A wanted volume per atom for Bi2TeSeS (R3m), reached by changing the biaxial strain in the (0001) plane

Goal: the biaxial strain in the (0001) plane at which the volume per atom of Bi2TeSeS (R3m) reaches 29.04 Å³, within 0.03 Å³. Calculations use PBE+D3(BJ) in CP2K 2026.2. Calculations can be done for -1, -0.5, 0, +0.5 and +1 % and for no other settings.

The first run is at -0.5 %. It gives 28.92 Å³. The value so far is too low. It is known that stretching a crystal usually gives it more volume. So the next setting is 0 %. It gives 29.05 Å³. The value is within the tolerance. The target was 29.04 Å³. Runs made: two runs.